**Finding the biaxial strain in its plane that gives GeSe2 (single layer) a desired minimum optical phonon frequency**

Calculations with PBEsol in Quantum ESPRESSO 7.5 are used to determine the biaxial strain in its plane at which GeSe2 (single layer) reaches a minimum optical phonon frequency of 95.16 cm⁻¹, allowing a deviation of 0.40 cm⁻¹. Calculations are available only at 0, +0.8, +1.6 and +3.2 %, so the answer can be given only in terms of these settings.

The first run, at 0 %, gives 99.67 cm⁻¹.

With the first run at one end of the range producing a value that was too high, only settings lying on one side were left to examine. Of these, +0.8 % came next, and the result was 97.39 cm⁻¹.

A straight line through the last two runs reaches the target at about +1.58 %. The nearest available setting is +1.6 %, which gives 95.17 cm⁻¹.

This lies within the tolerance of the target, and the search therefore ends here.